For Si4Ge2Sn3C5 (Cm), we search for the biaxial strain in the (001) plane that gives a density of 5.42 g/cm³ within 0.01 g/cm³. The calculations use PBEsol in GPAW. Only the settings -2.4, -1.6, -0.8 and 0 % are open to calculation.

Our first run uses 0 % and returns 5.30 g/cm³.

So far the result is too low, and stretching a crystal usually lowers its density. The search therefore continues with -1.6 % and obtains 5.42 g/cm³. This lies within the tolerance of the target, so the search ends.